**Tuning the minimum direct gap of ScAlGa2N4 (P3m1) by biaxial strain in the (0001) plane**

For ScAlGa2N4 (P3m1), we need the biaxial strain in the (0001) plane at which its minimum direct gap comes to 1.916 eV within 0.020 eV. We find it with PBE runs in CP2K. The available settings are 0, +1.2, +2.4 and +3.6 %, and runs are limited to these.

A first run at 0 % returns 2.330 eV. Because the first run already sat at one end of the range and came out too high, the search can only move to one side. With +2.4 %, the result is 2.117 eV. Drawing a straight line through the last two points puts the target near +4.7 %. We run the closest available setting, +3.6 %, and get 1.920 eV. That is close enough to the target of 1.916 eV, and the search stops here.